### Locating a wanted net spin moment per atom among crystals of three elements

One candidate at a time, calculations with r2SCAN in VASP determine the net spin moment per atom until one of 15 crystals of three elements gives 0.561 μB within 0.080 μB. The crystal structures come from an earlier relaxation with a different method, PBE.

Each candidate already has a calculated density of states near the Fermi level from earlier work, listed here:

```
candidate          DOS within 0.2 eV of the Fermi level (states/eV per atom)
MnFe2Pd3 (P2/m)                                                          0.5
Fe5Co4Ni (P4/mmm)                                                        0.6
AlCo2Ir (P4/mmm)                                                         0.6
Fe3OsB4 (Pm)                                                             0.5
Co2SiGe (P2_1/m)                                                         0.3
Cr2MoPb6 (C222)                                                          0.7
BaVBi2 (I4/mmm)                                                          0.7
VMnAs2 (P-3m1)                                                           0.5
Co2Cu4Ag (C2/m)                                                          0.5
MnFe2Co (P4mm)                                                           0.9
Sr2MnO3 (Immm)                                                           0.1
MnAl3O6 (R3)                                                             0.4
Fe2NiPt (P2/m)                                                           0.9
LiNiO2 (P4/mmm)                                                          0.4
MnCd2Rh (Heusler)                                                        0.6
```

The search relies on a trend from earlier results for crystals of three elements: where the density of states near the Fermi level is higher, the net spin moment per atom is mostly larger as well. The search starts with MnFe2Pd3, whose net spin moment per atom comes out at 1.899 μB. That is too high, so the next candidate has a lower density of states near the Fermi level: Sr2MnO3, with a density of states near the Fermi level of 0.1 states/eV per atom. It gives 0.591 μB. With this match, the search concludes after two runs.